Screen of films with (11-20) faces that contain nitrogen by ionisation energy

Using r2SCAN+D3(BJ) in the unnamed plane-wave code, the ionisation energy is calculated candidate by candidate until one of the 10 films with (11-20) faces that contain nitrogen comes within 0.1 eV of 2.1 eV.

From earlier calculations, the candidates have the following values of the band gap.

| candidate | crystal structure | film | band gap (eV) |
|---|---|---|---|
| Sr2N(11-20) | R-3m | 7.6 Å | 0.2 |
| ScAl2InN4(11-20) | P3m1 | 6.6 Å | 1.8 |
| AlN(11-20) | P6_3/mmc | 5.0 Å | 2.6 |
| Mg3N2(11-20) | R-3c | 10.8 Å | 0.9 |
| Al2InAsN2(11-20) | P3m1 | 7.0 Å | 0.4 |
| ScInN2(11-20) | R-3m | 11.5 Å | 0.7 |
| CdCN2(11-20) | R-3m | 5.3 Å | 2.5 |
| MgGeN2(11-20) | P3m1 | 6.5 Å | 1.5 |
| ZnSiN2(11-20) | P3m1 | 4.6 Å | 1.5 |
| Li5NCl2(11-20) | R-3m | 5.4 Å | 1.9 |

Within films with (11-20) faces that contain nitrogen, earlier results point to a higher ionisation energy for those with a larger band gap, in most cases. This serves as a guide in the search. The search begins with CdCN2(11-20), which gives 5.1 eV. With the result too high, Al2InAsN2(11-20) follows, having a smaller band gap of 0.4 eV. It gives 4.8 eV. That is too high, so a crystal with a smaller band gap comes next: Sr2N(11-20), with 0.2 eV. It gives 2.1 eV. This is the crystal that was looked for, so the search ends here.